Which of the crystals that contain boron has the target formation energy?

Among 12 crystals that contain boron, we want one whose formation energy comes to 0.8320 eV/atom, within 0.0600 eV/atom. Calculations run one candidate at a time with rVV10 in VASP. The table below lists the mean nearest-neighbour distance for each candidate, taken from earlier calculations.

```
candidate         mean nearest-neighbour distance (Å)
AlGa2B2N5 (Imm2)                                1.708
AlB5N6 (P-62m)                                  1.493
GaB2As3 (Imm2)                                  2.167
GaB3P2N2 (Pmm2)                                 1.621
AlB5P6 (P-62m)                                  1.906
MnCoNi2B2 (Fmm2)                                2.136
InBN2 (C2/m)                                    1.632
AlB5As6 (P-62m)                                 2.013
AlB5Sb6 (P-62m)                                 2.215
Ga2B2PN3 (Pmm2)                                 1.719
Mg3BN3 (P4/mmm)                                 1.764
FeCoNi2B2 (Fmm2)                                2.137
```

To pick the next candidate, it helps that in earlier results for crystals that contain boron, those with a larger mean nearest-neighbour distance mostly had a higher formation energy.

Our first calculation is for AlGa2B2N5 and gives -0.7433 eV/atom. That is too low, so a crystal with a larger mean nearest-neighbour distance is next: AlB5Sb6, whose mean nearest-neighbour distance is 2.215 Å. It gives 0.8414 eV/atom. This is the crystal we were looking for, so the search stops here.